At which share of Ge replaced by Si does the lattice parameter a of In2Ge2O7 (Fd-3m) reach 9.72 Å, within 0.02 Å? Calculations with PBE in the unnamed plane-wave code answer this. Calculations are available only at the following settings: 0, 25, 50, 75 and 100 %.

A first calculation at 0 % yields 9.87 Å. Starting at an extreme setting gave a value above the target. The remaining candidates therefore all lie on one side, and 25 % is tried next. The result is 9.79 Å. The linear estimate from the last two runs is about 47 %. We take 50 %, the nearest setting available, and obtain 9.71 Å. With this value inside the tolerance, no further runs are needed.

The table below lists every run described above, in the order in which it was made.

```
share replaced (%),a (Å)
0,9.87
25,9.79
50,9.71
```